Screening crystals of three elements for a given maximum zone-centre phonon frequency without LO shift

The question is which of 12 crystals of three elements has a maximum zone-centre phonon frequency without LO shift within 10 cm⁻¹ of 177 cm⁻¹. Calculations with MACE-MPA-0 in MACE are made for one candidate after another.

For each candidate, the volume per atom is available from earlier calculations. The table that follows gives these values.

| candidate | structure | volume per atom (Å³) |
|---|---|---|
| CaSnSe2 | R-3m | 27.884 |
| Co2AgSn | Pmm2 | 15.052 |
| TbGaAs | P-6m2 | 21.186 |
| ZrWN | P3m1 | 13.834 |
| La3LuO6 | Cm | 15.822 |
| LiCo2Sn | Heusler | 13.232 |
| V6NiSi | Pm-3 | 12.642 |
| TiCo2Ag | P4/mmm | 13.294 |
| Fe2PdPt | C2/m | 14.165 |
| AuPd2Sn | P4/mmm | 17.558 |
| CoRhRu | P3m1 | 13.193 |
| TiNbC2 | P-3m1 | 11.286 |

The choice of candidates rests on earlier results for crystals of three elements. In these, the maximum zone-centre phonon frequency without LO shift is mostly lower where the volume per atom is larger.

The search starts with CoRhRu, which gives 238 cm⁻¹. Since the result is too high, Co2AgSn is chosen next for its larger volume per atom of 15.052 Å³. It yields 215 cm⁻¹. A straight line through the last two points indicates a volume per atom of about 18.123 Å³, and AuPd2Sn, whose volume per atom of 17.558 Å³ is the nearest among the rest, returns 171 cm⁻¹. This crystal is therefore the one that was sought.